This search looks for the share of Ba replaced by Sr that gives BaTiO3 (R3m) a volume per atom of 11.9 Å³, within 0.1 Å³. All runs use PBEsol in CP2K. The available settings are 0, 33.3, 66.7 and 100 %. No others can be run.

Starting point: 0 %. Result: 12.9 Å³. Run one was at an extreme setting. The value was above the target. Only one direction is left to search. 33.3 % was tried next. Result: 12.5 Å³. The value moved toward the target but did not reach it. 66.7 %, further on, gives 12.2 Å³. The last step went the right way but not far enough. The next run is at 100 %. It gives 11.9 Å³. The target was 11.9 Å³. This result is within the tolerance. No further runs are needed.

The runs described so far are collected in the table below, first to last.

| share replaced (%) | volume per atom (Å³) |
|---|---|
| 0 | 12.9 |
| 33.3 | 12.5 |
| 66.7 | 12.2 |
| 100 | 11.9 |